Looking through crystals that contain barium for a set value of density

This search goes through 10 crystals that contain barium one at a time, calculating the density with PBE+SOC in the unnamed plane-wave code, until one reaches 3.718 g/cm³ within 0.100 g/cm³. Known values of mean atomic mass for all candidates:

```
candidate         structure  mean atomic mass (u)
BaS             zinc blende                 84.70
BaF2              CdI2 type                 58.44
BaF2               fluorite                 58.44
BaZrO3     cubic perovskite                 55.31
BaZrO3                 Pmm2                 55.31
BaTe               P6_3/mmc                132.47
BaB               rock salt                 74.07
Ba2TeS                 R-3m                108.58
BaTe              rock salt                132.47
BaB2                 P6/mmm                 52.98
```

For crystals that contain barium, earlier data show a lower density mostly accompanying a higher mean atomic mass. That trend informs which candidate comes next. The calculation for BaF2 (fluorite), the first candidate, gives 4.779 g/cm³. Above target, hence a candidate with a higher mean atomic mass: BaS, with 84.70 u, giving 3.235 g/cm³. By a linear estimate the target sits at a mean atomic mass of about 76.49 u, so the next candidate is BaB, with 74.07 u, the nearest of those left. Result: 4.198 g/cm³. Left the search there after three runs. On present results and the search rule, the wanted mean atomic mass lies between 74.07 u and 84.70 u, but no candidate left untried comes within those bounds. The nearest miss was BaB at 4.198 g/cm³.